This section determines the strain along [100] under uniaxial stress that gives CaTiO3 (I4/mcm) a band gap of 2.68 eV, within 0.01 eV, from r2SCAN calculations in VASP. The available settings are limited to 0, +0.8, +1.6 and +2.4 %.

The search begins at 0 %, which gives 2.74 eV. Since the first run starts from the edge of the range and gives too high a value, the search can only move one way. The run with +1.6 % follows and gives 2.68 eV. The search therefore ends after two runs, since the result falls within the tolerance.